Solution: choosing the share of P replaced by As that gives ZnSiP2 (I-42d) its wanted static permittivity

Using r2SCAN in the unnamed plane-wave code, runs at several settings of share of P replaced by As are made until the static permittivity of ZnSiP2 (I-42d) lies within 0.1 of 11.6. The setting must be one of 0, 25, 50, 75 and 100 %, as no other runs are possible.

At 50 %, the first run gives 11.9.
Since the value is too high and a single run gives no direction, a second run follows at 25 %, with 11.6.
Since this lies within the tolerance of the target value, no further runs are needed.